**Which of the crystals of space group P312 that contain tungsten has the lattice parameter c we need**

Here is how I searched 8 crystals of space group P312 that contain tungsten for a lattice parameter c of 8.8380 Å, to within 0.0200 Å. Each candidate was calculated separately with MACE-MPA-0 in MACE 0.3.16. I already had the mean atomic mass for all of them:

```
candidate  mean atomic mass (u)
TaAl10W                   52.88
TiAl10W                   41.79
NbAl10W                   45.55
Al7Ni3WMo                 53.73
Al7Pt3WMo                 87.83
Al10WMo                   45.80
Al7Ir3WMo                 87.11
Al7Rh3WMo                 64.78
```

Among crystals of space group P312 that contain tungsten, a higher mean atomic mass has mostly gone with a smaller lattice parameter c in earlier results. I let that steer which candidate to try.

The first crystal I calculated was Al7Pt3WMo, which gave 8.4614 Å.

Too low. Next I took Al7Ni3WMo, whose mean atomic mass is lower (53.73 u), and got 8.3771 Å.

This didn't follow the rule: Al7Ni3WMo took me further from the target. Evidently mean atomic mass doesn't decide everything, so I continued. As the last result was too low, the search moved to a lower mean atomic mass and took TiAl10W (41.79 u), giving 8.8771 Å.

From a linear estimate based on the last two results, the target should be near a mean atomic mass of 42.72 u. The closest remaining candidate is NbAl10W, at 45.55 u, which gave 8.8324 Å.

So this one fits, and I did not need to look further.